**Screening crystals of space group P6_3/m by their maximum zone-centre phonon frequency without LO shift**

Here we search 9 crystals of space group P6_3/m for one with a maximum zone-centre phonon frequency without LO shift of 915.31 cm⁻¹, accepting a deviation of 30.00 cm⁻¹. The calculations, made one candidate at a time, use MACE-MPA-0 in MACE 0.3.16.

The following table gives the volume per atom for every candidate. These values were obtained in earlier calculations.

```
candidate,volume per atom (Å³)
Sb3Te4,34.66
Ba3FeN3,23.15
Si3N4,10.58
Ta3Te4,25.83
Sn3N4,17.07
SiAs2O7,13.55
SiSb2O7,15.04
Ge3N4,12.66
SiN2O7,10.19
```

It helps to know a trend seen in earlier results for crystals of space group P6_3/m: a larger volume per atom usually comes with a lower maximum zone-centre phonon frequency without LO shift. We rely on this trend when picking candidates.

A first calculation is made for Ge3N4. The result is 809.92 cm⁻¹.

The result lies below the target. We therefore turn to SiN2O7, which has a smaller volume per atom of 10.19 Å³, and obtain 933.24 cm⁻¹.

Its value matches the target of 915.31 cm⁻¹ within the tolerance, so this crystal is the one we sought.